The target is a volume per atom of 22.6 Å³ for Si4Ge5Sn (R3m), with a tolerance of 0.1 Å³. The setting varied is the biaxial strain in the (0001) plane. Each run uses PBE in VASP 6.6.1. Only the settings -3, -2, -1 and 0 % were available for the runs.

Run one is at -1 %, with a result of 23.0 Å³. The result so far is too high. It is known that stretching a crystal usually gives it more volume. The next run therefore uses -2 %. It gives 22.7 Å³. This value meets the target of 22.6 Å³ within the tolerance. The search is complete.